Which of 9 films with (10-10) faces that contain aluminium has a work function of 3.84 eV, within 0.06 eV? To answer this, the work function was calculated one candidate at a time using r2SCAN in VASP.

From earlier calculations, the mean nearest-neighbour distance is available for every candidate, as shown in the following table.

```
candidate          crystal structure    film  mean nearest-neighbour distance (Å)
Al5Mo(10-10)                  P6_322  12.7 Å                               2.6800
ZrAlNi(10-10)                  P-62m  17.8 Å                               2.5477
Sc2Al(10-10)                P6_3/mmc  12.6 Å                               2.8806
MgAl2AgAu2(10-10)              P-3m1  11.6 Å                               2.6390
HfAlNi(10-10)                  P-62m  17.7 Å                               2.5283
AlP(10-10)                 NiAs type  15.5 Å                               2.4852
ZrAl2(10-10)                P6_3/mmc  13.7 Å                               2.7490
AlInAs2(10-10)                 P-3m1  13.3 Å                               2.6089
HfAl2(10-10)                P6_3/mmc   9.0 Å                               2.7126
```

Since earlier results for films with (10-10) faces that contain aluminium show that a larger mean nearest-neighbour distance generally comes with a smaller work function, this was used as a guide in the search. The first candidate is Al5Mo(10-10), whose work function comes out as 4.10 eV. Since the result is too high, I chose a crystal with a larger mean nearest-neighbour distance next, namely HfAl2(10-10) (2.7126 Å), and it gives 3.88 eV. That is within the tolerance, which identifies this crystal as the one being searched for.